The volume per atom of Al4CoNiPt2 (I4mm) as a function of biaxial strain in the (001) plane

At which biaxial strain in the (001) plane does the volume per atom of Al4CoNiPt2 (I4mm) come to 13.46 Å³, within 0.01 Å³? I answered this with PET-OMat-S calculations in UPET 0.3.1. Runs can be done at -2, -1, 0, +1 and +2 % and at no other setting.

I started at 0 %, which gave 13.42 Å³. The current value is too low. Stretching a crystal usually gives it more volume, so I chose +1 % as the next setting. It gave 13.46 Å³. Since this lies within the tolerance, no further runs were needed. The search took two runs in total.